**Looking for the biaxial strain in the (111) plane that gives ScNiSb (half-Heusler) the wanted volume per atom**

At which biaxial strain in the (111) plane does the volume per atom of ScNiSb (half-Heusler) come to 18.445 Å³, give or take 0.020 Å³? We answer this with PBEsol runs in VASP. The available settings are limited to -0.5, 0, +0.5 and +1 %, and the answer must be sought among these.

The first run, at +1 %, gives 18.573 Å³. 0 % is the next setting to try, since the current value is too high and stretching a crystal usually gives it more volume. It comes out at 18.324 Å³. Drawing a straight line through the last two points puts the target near +0.49 %. So next is +0.5 %: 18.448 Å³. That matches 18.445 Å³ within the tolerance. Search finished.

Here are all the runs from above, in the order they were made:

| strain (%) | volume per atom (Å³) |
|---|---|
| 1 | 18.573 |
| 0 | 18.324 |
| 0.5 | 18.448 |